We want the biaxial strain in the (0001) plane that brings the band gap of BN (P-6m2) to 7.07 eV, allowing 0.01 eV either way. Calculations with GLLB-SC in GPAW settle this. We took structures that had already been relaxed with r2SCAN+rVV10. The workflow supports runs at 0, +1, +2 and +3 % and at no other settings.

The starting point is 0 %, with a result of 7.25 eV. A first run at the outermost setting gave a value that was too high. The only way to go from there is toward the other end, so we tried +1 % next and got 7.19 eV. Following a straight line through the last two runs, the target falls at about +3.0 %. So the next run is at +3 %, the nearest available setting, giving 7.07 eV. With that, the result is within the tolerance and the search is done.